One of 11 crystals that contain sulfur is wanted whose density is 6.65 g/cm³ within 0.10 g/cm³. The density comes from r2SCAN runs in VASP, one crystal per run. The candidates and their known mean atomic mass:

| candidate | structure | mean atomic mass (u) |
|---|---|---|
| ZnS | P6_3mc | 48.7 |
| ZnCd3Se2S2 | Pmm2 | 78.1 |
| Pb5TeSe2S2 | I-4m2 | 138.6 |
| GaInS2 | P4/mmm | 62.2 |
| FeH2SO5 | C2/c | 18.9 |
| CdSn3S4 | R-3m | 74.6 |
| NiHS2 | Cmcm | 31.0 |
| Tl4Se3S | Fmm2 | 135.8 |
| Ge5Se3S2 | C2/m | 66.4 |
| Cu4Hg2GeSnS8 | Amm2 | 68.9 |
| Sn5Pb3Te4Se2S2 | P1 | 121.7 |

The mean atomic mass serves as a guide here, since earlier results for crystals that contain sulfur show that a higher mean atomic mass mostly comes with a higher density. Starting with CdSn3S4, the density comes out at 5.29 g/cm³. Too low, so next comes a crystal with a higher mean atomic mass: Sn5Pb3Te4Se2S2, at 121.7 u. It gives 6.66 g/cm³. This crystal is the one sought, and the search ends here.